We searched among 10 crystals of three elements for one with an elastic constant C33 of 184.5 GPa, within 6.0 GPa, calculating the elastic constant C33 with SevenNet-l3i5 in SevenNet for one candidate at a time.

The table below lists the volume per atom of each candidate, as known from earlier calculations.

```
candidate  structure  volume per atom (Å³)
NbMnFe4        P-6m2                  12.6
CeGa2Ir2      I4/mmm                  18.5
AlIn3N4         P3m1                  14.7
Ta2Al3Ni    P6_3/mmc                  14.8
Mg2InN          R-3m                  17.5
Co2NiCu3      P4/mmm                  11.4
Zr2MoN3        P-3m1                  11.6
Zr2HfN3        P-3m1                  12.1
YGaN2           P3m1                  15.2
Cu2SeO          R-3m                  12.9
```

For crystals of three elements, a larger volume per atom has mostly been found alongside a lower elastic constant C33 in earlier results, which informed the order in which candidates were examined.

The search started with Zr2HfN3, whose elastic constant C33 comes out as 363.3 GPa.

This is above the target, so we turned to a crystal with a larger volume per atom, namely Mg2InN (17.5 Å³), which gives 77.5 GPa.

Going by a linear estimate through the last two results, the target lies at a volume per atom near 15.5 Å³. Among the remaining crystals, YGaN2 is closest with 15.2 Å³, and it gives 186.8 GPa.

This candidate is accordingly the crystal in question, which brought the search to an end.